We look for a crystal among 14 crystals of space group C2/m with a volume per atom of 10.38 Å³. A result within 0.60 Å³ counts. Each candidate is calculated on its own with PBEsol in SIESTA. Below is the known mean atomic mass for each candidate.

| candidate | mean atomic mass (u) |
|---|---|
| SnPb4Te2S3 | 129.89 |
| Bi4PClO4 | 96.63 |
| Bi4PIO4 | 105.78 |
| Cd3SnTe2Se2 | 108.64 |
| MnGa2FeF10 | 31.44 |
| PdBi2 | 174.79 |
| ZrHf2TiN4 | 69.01 |
| Bi4PBrO4 | 101.08 |
| TaNbO5 | 50.55 |
| AlPb | 117.09 |
| Li2CoNiO4 | 24.44 |
| SrZrAl8 | 39.47 |
| Ba2LaTaO6 | 69.05 |
| HfV3O8 | 38.28 |

For crystals of space group C2/m, earlier results show that the mean atomic mass and the volume per atom mostly rise together. So a higher mean atomic mass points to a larger volume per atom. I chose candidates with this in mind.

First we calculate Cd3SnTe2Se2. It gives 25.44 Å³.

That value is too high. We move to a lower mean atomic mass and take Li2CoNiO4, whose mean atomic mass is 24.44 u. The result is 8.14 Å³.

A linear estimate from the last two results gives a mean atomic mass of about 35.34 u. HfV3O8 is the closest of the remaining candidates, with 38.28 u. It gives 10.33 Å³.

It meets the target within the tolerance. The search needed three runs to find this crystal.